Out of 8 crystals of four elements, we look for a crystal whose density comes to 5.88 g/cm³, allowing 0.20 g/cm³. Its density is computed candidate by candidate with r2SCAN+SOC in the unnamed plane-wave code.

We already have the mean atomic mass for all candidates, and it is listed below.

\begin{tabular}{lrr}
\hline
candidate & structure & mean atomic mass (u) \\
\hline
LiTi2BiO6 & R3 & 40.76 \\
LiGaSnS4 & I-4 & 46.23 \\
TaWSi2Ge2 & Amm2 & 94.37 \\
CuAuPdSn2 & P3m1 & 120.87 \\
AlSb3PN3 & P3m1 & 58.16 \\
LiIn2BiSe2 & I-4m2 & 100.58 \\
MgCu2SiSe4 & I-42m & 61.92 \\
BaNaTi2O6 & P4/mmm & 35.20 \\
\hline
\end{tabular}

For crystals of four elements, earlier results suggest that the mean atomic mass and the density tend to rise together: a higher mean atomic mass mostly comes with a higher density. This guides the choice of candidates. The first candidate is TaWSi2Ge2, and its density comes out as 10.64 g/cm³. Since the value lies above the target, we turn to a crystal with a lower mean atomic mass, namely LiTi2BiO6 with 40.76 u, and obtain 5.90 g/cm³. Because this result meets the target of 5.88 g/cm³ within the tolerance, this crystal is the one the search was after.